**Finding a crystal with a given ionisation energy among single layers**

LDA calculations in Quantum ESPRESSO are run on 12 single layers, one at a time, until one shows an ionisation energy of 5.6 eV within 0.1 eV. The calculations start from structures that had already been relaxed with r2SCAN. From earlier calculations, the candidates have the following band gaps:

```
candidate,band gap (eV)
PtSnSe4,0.739
ZrNCl,1.881
B2SbN,0.172
LaTe2I2,1.142
InS,1.595
HfTe2I2,1.077
PtSnS4,1.120
ZrSn3S8,0.605
GaTe,0.940
Zn3CdBr8,3.218
BiBrO,2.306
SbBrO,1.698
```

The choice follows a trend from earlier results for single layers: where the band gap is larger, the ionisation energy is mostly higher as well.

The search starts with InS, which yields 6.5 eV. The value is too high. Moving to a smaller band gap, we take PtSnSe4, whose band gap is 0.739 eV, and obtain 5.7 eV. This crystal is the match, and the search concludes.